At what share of Ga replaced by In does the density of GaAlSb2 (P-4m2) reach 4.927 g/cm³, within 0.007 g/cm³? To be settled by PET-OMat-S+D3(BJ) calculations in UPET. Only 0, 33.3, 66.7 and 100 % can be run, and nothing else is available.

At 0 % the result is 4.872 g/cm³. A value below the target at the end of the range leaves only one direction open. The run with 66.7 % comes next and gives 4.976 g/cm³.

A straight line through the last two runs reaches the target at about 35 %. Nearest available setting is 33.3 %, which gives 4.930 g/cm³. Inside the tolerance, so search finished. Total: three runs.